Which of the crystals that contain sulfur has the wanted density

We search 10 crystals that contain sulfur for one with a density of 7.52 g/cm³. A deviation of up to 0.20 g/cm³ is accepted. Each candidate is calculated in turn with optB88-vdW in VASP. The table below lists the mean atomic mass of each candidate. These values are already known.

| candidate | structure | mean atomic mass (u) |
|---|---|---|
| ScS | rock salt | 38.5 |
| ZnS | wurtzite | 48.7 |
| CdS | wurtzite | 72.2 |
| PbS | rock salt | 119.6 |
| HfS2 | CdI2 type | 80.9 |
| MgS | wurtzite | 28.2 |
| SnS2 | CdI2 type | 60.9 |
| PtS2 | CdI2 type | 86.4 |
| HgS | zinc blende | 116.3 |
| TaS2 | CdI2 type | 81.7 |

For crystals that contain sulfur, earlier results link mean atomic mass and density. When the mean atomic mass is higher, the density is mostly higher as well. This guides the search.

The search begins with HfS2, which gives 5.98 g/cm³. Since the result is too low, the next candidate has a higher mean atomic mass. It is HgS, whose mean atomic mass is 116.3 u. The calculation gives 7.19 g/cm³. The value is too low. We therefore choose a crystal with a higher mean atomic mass. That crystal is PbS, with 119.6 u. It gives 7.38 g/cm³. The value meets the target of 7.52 g/cm³. The search ends with this crystal.